# Finding the biaxial strain in the (010) plane that gives Al2GaInO6 (Cm) a chosen volume per atom

This search looks for the biaxial strain in the (010) plane that gives Al2GaInO6 (Cm) a volume per atom of 11.69 Å³, to within 0.04 Å³. Each run is a MACE-MPA-0 calculation in MACE. Runs can be made at 0, +1.5, +3 and +4.5 % only.

The search starts at 0 %. This gives 11.17 Å³. The result so far was too low. Since stretching a crystal usually gives it more volume, the next run used +3 %. It gave 11.67 Å³. This is within the tolerance, and the search ended.